### Searching crystals that contain magnesium for a target band gap

This part records a search among 13 crystals that contain magnesium for a band gap of 2.92 eV, within 0.10 eV. Each candidate was calculated on its own with TPSS in VASP 6.6.1. All structures come from an earlier relaxation with PBE, and I used them as they were.

Each candidate is listed below with its mean atomic mass, known in advance.

```
candidate          mean atomic mass (u)
MgZn2SnO4 (P-42m)                 42.22
MgZn4O5 (R3m)                     36.58
MgMnS2 (P-4m2)                    35.84
MgSnO2 (Imma)                     43.75
MgZn2 (P6_3/mmc)                  51.69
Mg2GeSn2O8 (C2/m)                 37.43
MgZnPt6O8 (Pm-3)                  86.76
MgSiN2 (I-42d)                    20.10
Mg2AsBr (R-3m)                    50.86
Mg2PCl (P3m1)                     28.76
MgTi2O5 (Cmcm)                    25.00
MgTi2O4 (Cmcm)                    26.29
Mg2Mn6CN (P4/mmm)                 40.43
```

The choice of candidates follows earlier results for crystals that contain magnesium: there, those whose mean atomic mass is higher mostly have a band gap that is smaller. The first candidate was MgZn2. Its band gap came out as 0.00 eV. That is too low, so I moved to a crystal with a lower mean atomic mass: MgSiN2, at 20.10 u. It gave 3.45 eV. From a linear estimate through the last two results, the target lies near a mean atomic mass of 24.95 u. The closest remaining candidate is MgTi2O5, at 25.00 u. It gave 2.90 eV. That matches the target of 2.92 eV within the tolerance, which makes this crystal the one sought. The search took three runs.